I looked among 10 crystals of three elements for a formation energy of -0.65 eV/atom, within 0.05 eV/atom. The formation energy was calculated for one candidate after another, with PBE in VASP.

The table below gives the known mean atomic mass of every candidate.

| candidate | structure | mean atomic mass (u) |
|---|---|---|
| HoAl7Fe5 | Imm2 | 49 |
| Cr7Cd2Sn6 | P2/m | 87 |
| ErZn3Co | Pm-3m | 84 |
| WMoO6 | P4/nmm | 47 |
| AgAu2Bi | F-43m | 178 |
| V4AlS8 | F-43m | 37 |
| TiNbMo2 | Cmmm | 83 |
| ZrV2N3 | I4/mmm | 39 |
| Ge2PbSe3 | P-3m1 | 98 |
| HfMo3N4 | P-3m1 | 65 |

For crystals of three elements, earlier results indicate that a higher mean atomic mass mostly goes with a higher formation energy, and I chose the candidates with this in mind.

My first calculation was for ZrV2N3. The result is -1.16 eV/atom. The result lies below the target, so the next candidate was HfMo3N4, with a higher mean atomic mass of 65 u. Its result is -0.63 eV/atom. I therefore take this crystal as the answer to the search, after two runs in total.